The aim was to find the share of Bi replaced by Sb at which the density of Bi2Te3 (C2/m) reached 7.83 g/cm³, within 0.05 g/cm³. This was answered with PET-OMat-S+D3(BJ) calculations in UPET. No runs were possible between or beyond the listed settings, which were 0, 25, 50 and 75 %.

The first run, at 50 %, gave 7.18 g/cm³. The result fell short of the target, but a single run gave no direction. A second run at 75 % gave 6.85 g/cm³.

A straight line through the last two runs reached the target at about 1 %. The nearest setting available, 0 %, gave 7.86 g/cm³. The value lay within the tolerance, which ended the search.

A record of all runs, in the order in which they were performed, is given below.

| share replaced (%) | density (g/cm³) |
|---|---|
| 50 | 7.18 |
| 75 | 6.85 |
| 0 | 7.86 |